At which pressure does the density of Li2O (antifluorite) come to 2.12 g/cm³, within 0.01 g/cm³? We determine this with rigid-ion Morse in LAMMPS. Calculations are possible at 0, 4, 8 and 12 GPa and at no intermediate or further settings.

At 0 GPa, the first run yields 2.01 g/cm³.

The value so far is too low. Since pressure raises the density, the next run moves to 8 GPa, which gives 2.12 g/cm³. This is close enough to the target of 2.12 g/cm³, which ends the search after two runs.